**Finding the pressure at which Cu2AgSb (F-43m) reaches a set maximum zone-centre phonon frequency without LO shift**

Using PET-MAD-S 1.6 in UPET, runs at several settings of pressure are made until the maximum zone-centre phonon frequency without LO shift of Cu2AgSb (F-43m) lies within 1 cm⁻¹ of 140 cm⁻¹. At settings other than 0, 2, 4 and 6 GPa, no runs are possible.

Run one is made at 0 GPa and gives 125 cm⁻¹.

Result of the first run: too low, at an extreme setting. That leaves the settings on one side only. Next: 2 GPa, which gives 133 cm⁻¹.

From the last two runs, a linear estimate gives about 3.8 GPa. Of the settings available, 4 GPa is nearest: 140 cm⁻¹.

Here the result meets the target of 140 cm⁻¹ within the tolerance, and the search is finished.